I want to know at which strain along [001] under uniaxial stress the uniaxial stress of MgZn3Cd4O8 (Pm) comes to -0.958 GPa, within 0.200 GPa. To find out, I run LDA calculations in SIESTA 5.4.2. For this question, I am limited to -2.4, -1.2, +1.2 and +2.4 %.

I start with a run at +1.2 % and obtain 0.912 GPa. My result is too high at this point. Since more stretching needs more tensile stress, the next setting should be -1.2 %. It gives -0.860 GPa. This result lies within the tolerance of the target value, so no further run is needed.